At what strain along [001] under uniaxial stress does CuWPb2O6 (I4/m) have a volume per atom of 12.804 Å³, to within 0.009 Å³? I find out with calculations in VASP 6.6.1, using PBEsol. Only the settings 0, +1, +2 and +3 % are open to calculation.

The first run, at +2 %, gives 12.745 Å³.

Because stretching a crystal usually gives it more volume, a value that is too low tells me which side to search. I choose +3 % and obtain 12.807 Å³.

The result falls inside the tolerance, and I stop the search at this point.